## Finding the thickness of a film with (110) faces that gives SrS (rock salt) a set surface energy

Using r2SCAN in VASP, we searched for the thickness of a film with (110) faces giving a surface energy of 0.906 J/m² for SrS (rock salt), to within 0.007 J/m². The available runs covered 4.2, 8.5, 12.7 and 16.9 Å and no other settings.

The first run, at 12.7 Å, gave 0.923 J/m².
The result exceeded the target. To find the direction, a second run followed at 16.9 Å, which gave 0.927 J/m².
The direction was wrong, so we turned to 8.5 Å on the opposite side. This gave 0.903 J/m².
The value was within the tolerance, which ended the search.